Here we search 13 crystals of three elements for one with a longitudinal speed of sound of 6.260 km/s, accepting a deviation of 0.100 km/s. The calculations, made one candidate at a time, use MACE-MPA-0 in MACE 0.3.16.

The following table lists the known mean atomic mass of each crystal.

```
candidate	mean atomic mass (u)
LiTaRu2 (Heusler)	98
TaSi7C8 (R3m)	30
Ni2CuIr (I4/mmm)	93
ZnCo2As (Heusler)	65
TaAl5Rh4 (P4/mmm)	73
Zr3Sn3N8 (R3)	53
NiAg2Sn (Pm)	98
Ta3V3B8 (Cm)	56
Sc4GeO8 (C2/m)	29
ScSbO4 (I4_1/amd)	38
Fe3Ni2Pt (Cmmm)	80
HfNbN (P3m1)	95
Hf3TaC4 (Pm-3m)	96
```

For crystals of three elements, earlier results suggest a simple rule: where the mean atomic mass is higher, the longitudinal speed of sound is mostly lower. We let this rule guide the search.

1. A first calculation is made for LiTaRu2. The result is 4.962 km/s.
2. We are below the target, so we look for a lower mean atomic mass. The choice falls on TaAl5Rh4, with 73 u, which gives 6.194 km/s.

This is the crystal we were looking for, and the search ends here after two runs.